# Control of the Fermi velocity of Hg2BiBr (R-3m) by pressure

The aim was to find the pressure that brings the Fermi velocity of Hg2BiBr (R-3m) to 7.110 ×10⁵ m/s, within 0.040 ×10⁵ m/s. The calculations used r2SCAN in the unnamed code. Only the settings 0, 2, 4 and 6 GPa can be computed.

The initial run at 0 GPa resulted in 6.333 ×10⁵ m/s. The search began at an extreme setting. That run gave a value below the target. All remaining candidates therefore lie on one side. The next run, at 4 GPa, gives 6.815 ×10⁵ m/s. A straight line through the last two runs reaches the target at about 6.4 GPa. The nearest available setting is 6 GPa, which gave 7.124 ×10⁵ m/s. This lies within the tolerance of the target value. No further runs are needed.